This search covers 12 crystals that contain gallium. We seek an estimated Vickers hardness of 8.30 GPa within 0.50 GPa. Each candidate is calculated in turn with SevenNet-l3i5+D3(BJ) in SevenNet 0.13.0. The table lists the volume per atom of each candidate, taken from earlier calculations.

```
candidate     structure  volume per atom (Å³)
GaInAs2            P3m1                25.750
GaInN2             P3m1                13.588
AlGa2InSbAs3         Cm                25.900
AlGaIn2Sb4           Cm                31.698
GaIn2Sb3             Cc                32.656
Ga3In2N5            R3m                13.182
GaIn5Sb6             Cm                33.958
GaAlN2             P3m1                10.936
Al5GaN6            P31m                10.580
GaIn4N5             I-4                14.864
AlGaIn6N8            Pm                14.545
Ga5SbAs2P2         Imm2                22.710
```

Among crystals that contain gallium, those with a larger volume per atom mostly have a lower estimated Vickers hardness, according to earlier results. The search uses this trend.

1. The first candidate is Ga3In2N5. Its estimated Vickers hardness comes out at 9.98 GPa.
2. Too high, so a crystal with a larger volume per atom is tried: GaIn4N5, at 14.864 Å³, which gives 8.04 GPa.

This is the crystal sought. In total, two runs were made.